## Which of the crystals of space group P3m1 has the wanted volume per atom?

In this part we want to find which of 12 crystals of space group P3m1 has a volume per atom of 11.70 Å³, within 0.50 Å³. The volume per atom is calculated for one candidate at a time with GFN1-xTB in tblite 0.8.0. The table below lists the mean atomic mass of each candidate, which we already know.

| candidate | mean atomic mass (u) |
|---|---|
| Si12SnC3 | 30.74 |
| SiGe6Sn | 72.82 |
| GaIn3AsN3 | 66.39 |
| Al3As2P | 43.63 |
| NbSi7C8 | 24.10 |
| W2Mo2Se7S | 95.37 |
| NbW2MoS8 | 67.75 |
| NbSi5C6 | 25.45 |
| Al4Ga2As5P | 54.41 |
| ZnIn6SnN8 | 61.57 |
| Si3Ge | 39.22 |
| Si7Ge2Sn7 | 73.30 |

Earlier results for crystals of space group P3m1 show that those with a higher mean atomic mass mostly have a larger volume per atom. We used this to guide which candidate to try.

1. First we calculated Si7Ge2Sn7: 26.88 Å³.
2. The value is above the target, so we picked NbSi7C8, which has a lower mean atomic mass (24.10 u). Its result is 11.60 Å³.

So this is the crystal we were looking for.